For AuHO (Aem2), the question is which biaxial strain in the (100) plane yields a density of 9.77 g/cm³, within 0.01 g/cm³. The answer is sought through r2SCAN+D3(BJ) calculations performed with VASP 6.6.1. The runs were restricted to -2.4, -1.6, -0.8 and 0 %, and no other settings can be evaluated.

Starting at 0 %, the value obtained is 9.59 g/cm³.

At this stage the result is too low. It is known that stretching a crystal usually lowers its density. The search therefore moves to -1.6 %, where the value is 9.77 g/cm³.

The target is thereby reached within the tolerance, which ends the search after a total of two runs.